Let's find the pressure at which the lattice parameter a of MgSn5O6 (P4mm) hits 3.769 Å, within 0.003 Å. We use UPET with PET-MAD-S 1.6+D3(BJ) for each run. The list of possible settings is short: 0, 3, 4.5 and 6 GPa. Nothing outside that list can be run.

Starting at 0 GPa, we get 3.814 Å.

The result is too high. It helps to recall that pressure usually shortens the lattice parameters. Following that, we try 3 GPa, which gives 3.769 Å.

That is within the tolerance of the target, so the search ends here.